At what biaxial strain in the (001) plane does the in-plane stress of YScV2O8 (I-4) reach 2.06 GPa, within 0.50 GPa? Calculations with r2SCAN in the unnamed code are used to answer this. Runs can be performed only at -1.5, -0.75, +0.75 and +1.5 %.

Starting at −1.5 %, one obtains −4.95 GPa. It is known that more stretching needs more tensile stress. With the current value too low, the appropriate next setting is therefore +0.75 %, giving 2.27 GPa. The result meets the target within the tolerance, and the search stops here, after two runs. An interpolation between the runs places the exact value of 2.06 GPa at about +0.685 %.